Which biaxial strain in the (001) plane gives CoPtIrRuSi8 (Pmm2) an in-plane stress of −1.32 GPa, within 0.40 GPa? This is determined with PBE in the unnamed code. The settings open to calculation are -2.4, -1.2, +1.2 and +2.4 %, and no others.

First run at +2.4 %: 4.48 GPa. So far the result is too high, and because more stretching needs more tensile stress, the search moves to −1.2 %: −1.44 GPa. That is close enough to the target, so the search stops here. By interpolation, exactly −1.32 GPa corresponds to about −1.13 %.